This part of the data set records a search for the biaxial strain in the (111) plane that brings the volume per atom of Li (fcc) to 20.77 Å³, to within 0.05 Å³, using calculations with PBEsol in VASP 6.6.1. Calculations in this data set can be run only at 0, +1, +2 and +3 %, and no intermediate settings are available.

Starting at 0 %, the value obtained is 20.03 Å³. The result up to here was too low. Given that stretching a crystal usually gives it more volume, the appropriate next setting was +2 %, and it gave 20.67 Å³. The last step went in the right direction but not far enough, so the next run is made further on, at +3 %, and gives 20.93 Å³. Although the target of 20.77 Å³ lies between the results of +2 % and +3 %, which are neighbours among the available settings, neither result is within the tolerance, so no setting was found. Of the two, +2 % is closer, at 20.67 Å³, and a straight line through both results reaches the target near +2.4 %.